**Adjusting biaxial strain in the (0001) plane to reach a target density in BiSbTe2 (P3m1)**

Calculations at the MACE-MPA-0+D3(BJ) level in MACE 0.3.16 are used here to find at which biaxial strain in the (0001) plane the density of BiSbTe2 (P3m1) equals 7.67 g/cm³, within 0.01 g/cm³. Runs are possible only at the following settings: -3.6, -2.4, -1.2 and 0 %.

The search begins at 0 %, which gives 7.43 g/cm³.
The value so far is too low. Because stretching a crystal usually lowers its density, the next run uses -2.4 %, which gives 7.58 g/cm³.
A straight line through the last two runs reaches the target at about -3.8 %. The nearest available setting is -3.6 %, which gives 7.67 g/cm³.
With this result inside the tolerance, no further runs are needed.